## Setting the volume per atom of In3Te2S (I4/mmm): a search over pressure

At which pressure does the volume per atom of In3Te2S (I4/mmm) reach 27.0 Å³, within 0.1 Å³? This is answered with PBEsol calculations in the unnamed code. The available settings are limited to 0, 1.5, 3 and 6 GPa.

At 1.5 GPa the result is 26.2 Å³. The result so far is too low, and pressure lowers the volume per atom. This points to 0 GPa, which gives 27.0 Å³. This meets the target of 27.0 Å³ within tolerance, so no further runs are needed.